Which strain along [001] under uniaxial stress brings the isotopically pure lattice thermal conductivity at 300 K of BaTe (rock salt) to 7.7 W/(m K), within 0.1 W/(m K)? PBEsol calculations in VASP are made at several settings to find out. Runs are available only at -0.75, 0, +0.75 and +1.5 %.

Starting at 0 % gives a value of 8.2 W/(m K).
Since the value is too high and its trend unknown, the next run goes to +0.75 % and gives 7.7 W/(m K).
This meets the target of 7.7 W/(m K) within the tolerance, and the search stops after two runs.